Which of the crystals of space group Imm2 comes closest to the wanted minimum direct gap

The goal is a minimum direct gap of 0.58 eV, within 0.10 eV, among 11 crystals of space group Imm2. The candidates are calculated one by one with WC in SIESTA. For each candidate, the mean nearest-neighbour distance is known from earlier work, and the table below summarises it.

<table>
<tr><th>candidate</th><th>mean nearest-neighbour distance (Å)</th></tr>
<tr><td>Cd3Te2Se</td><td>2.702</td></tr>
<tr><td>Ga2S3</td><td>2.265</td></tr>
<tr><td>Al3As2P</td><td>2.414</td></tr>
<tr><td>AlIn2SbP2</td><td>2.542</td></tr>
<tr><td>LaLuAl2O6</td><td>1.978</td></tr>
<tr><td>Al3SbAsP</td><td>2.480</td></tr>
<tr><td>Al5As3P2</td><td>2.411</td></tr>
<tr><td>Al2GaAsP2</td><td>2.396</td></tr>
<tr><td>HfTi2SnO8</td><td>1.968</td></tr>
<tr><td>Sc2GeTe2Se2</td><td>2.710</td></tr>
<tr><td>LaYAl2O6</td><td>1.985</td></tr>
</table>

Among crystals of space group Imm2, a larger mean nearest-neighbour distance has mostly gone together with a smaller minimum direct gap in earlier results. We use this to choose the next candidate.

Starting with HfTi2SnO8, the minimum direct gap is 1.64 eV. The target lies below this value. The next crystal should have a larger mean nearest-neighbour distance, and LaYAl2O6, at 1.985 Å, is chosen. Its result is 4.06 eV. The result for LaYAl2O6 moved away from the target, against the rule of thumb, so the mean nearest-neighbour distance is clearly not all that counts. The search continues. Because the result is too high, we choose Cd3Te2Se next, whose mean nearest-neighbour distance of 2.702 Å is larger. Its value is 0.54 eV. This crystal therefore fulfils the search, which ends after three runs.